Searching crystals of space group Pnma for a wanted effective electron mass

Among 11 crystals of space group Pnma, we are looking for one whose effective electron mass is 0.42 mₑ, to within 0.08 mₑ. Each candidate is calculated in turn with PBE in VASP 6.6.1. Here are the values of band gap for the candidates, known from earlier calculations.

| candidate | band gap (eV) |
|---|---|
| ZrPbS3 | 1.350 |
| SrCaSi | 0.432 |
| ZnAl2O4 | 3.168 |
| CdAl2O4 | 2.372 |
| TlPbBr3 | 2.722 |
| LaYO3 | 4.418 |
| SrCaSn | 0.313 |
| SrCaGe | 0.453 |
| PbAs2S4 | 0.797 |
| AgSe | 0.441 |
| La2TiO5 | 3.332 |

We can use what earlier results tell us about crystals of space group Pnma. In these, the ones with a larger band gap mostly also have a larger effective electron mass, and this steers the search. The search opens with CdAl2O4, whose calculated effective electron mass is 0.29 mₑ. The value lies below the target, so we turn to TlPbBr3, whose band gap of 2.722 eV is larger. It comes out at 0.41 mₑ. So this crystal is the one we were searching for, and we can stop here.